There are 14 crystals of two elements to choose from. We want one whose mean nearest-neighbour distance is 2.63 Å, within 0.02 Å, and we calculate one candidate at a time with MS2 in VASP 6.6.1. We start from what is known. The following table lists the mean atomic mass of each candidate.

| candidate | structure | mean atomic mass (u) |
|---|---|---|
| MoGe2 | I4/mmm | 80 |
| TiGe | zinc blende | 60 |
| ScN | zinc blende | 29 |
| HfC | zinc blende | 95 |
| LaN | rock salt | 76 |
| NbSe | Pm-3m | 86 |
| AlRu | P2_13 | 64 |
| Ta3Sn | Pm-3n | 165 |
| HfO2 | P4_2/mnm | 70 |
| Si3P4 | Fd-3m | 30 |
| CrGa4 | Im-3m | 66 |
| Ta3Rh | Pm-3n | 161 |
| Ag3Au | Cu3Au type | 130 |
| NiAs | NiAs type | 67 |

Among crystals of two elements, a higher mean atomic mass has mostly gone with a larger mean nearest-neighbour distance in earlier results. This helps us decide which candidate to try.

We start the search with Ta3Sn and obtain 2.71 Å. The value is above the target. We therefore choose Ta3Rh, which has a lower mean atomic mass of 161 u, and obtain 2.63 Å. This crystal meets the target of 2.63 Å. The search took two runs.